**Which of the crystals that contain gallium has the desired band gap?**

Our goal is a band gap of 3.74 eV, within 0.20 eV, and the candidates are 14 crystals that contain gallium. Each is calculated separately with G0W0@HSE06 using VASP 6.6.1. Before these calculations, the crystal structures had been relaxed with a different method, namely r2SCAN. For each candidate, the mean atomic mass is known in advance, as shown in the following table.

| candidate | structure | mean atomic mass (u) |
|---|---|---|
| Al3GaTe2S4 | Cm | 53.4 |
| ZnGa2SnN4 | I-42m | 47.4 |
| GaAlN2 | Pmc2_1 | 31.2 |
| GaAgHg2Se3S | Cm | 106.0 |
| Li3Al2GaO6 | Cm | 20.0 |
| MgGa2Se4 | I-42m | 68.5 |
| Mg2AlGa3O8 | Cm | 29.5 |
| Li3AlGa2O6 | Cm | 23.6 |
| MgGa2O4 | R3m | 32.5 |
| GaN | wurtzite | 41.9 |
| Sc2AlGaN4 | I-4 | 30.3 |
| Ga3SbAsP | Cm | 72.8 |
| YGaN2 | R-3m | 46.7 |
| AlGa2As2P | Imm2 | 57.9 |

In earlier results for crystals that contain gallium, a higher mean atomic mass has mostly been accompanied by a smaller band gap. We use this trend to decide which of the candidates to examine. The first candidate is YGaN2, and its band gap comes out as 2.42 eV. The result falls short of the target. We therefore choose Li3AlGa2O6, with its lower mean atomic mass of 23.6 u, and the calculation gives 4.05 eV. If the last two results are joined by a straight line, the target falls at a mean atomic mass of about 28.0 u. The nearest candidate still available is Mg2AlGa3O8, at 29.5 u, with a result of 5.88 eV. The result for Mg2AlGa3O8 moved away from the target, against the rule of thumb, so the mean atomic mass is clearly not all that counts. The search continues nonetheless. Since the value lies above the target, we turn to a crystal with a higher mean atomic mass, namely GaN with 41.9 u, and obtain 3.61 eV. With that, the search is over, since this crystal matches the target within the tolerance after four runs.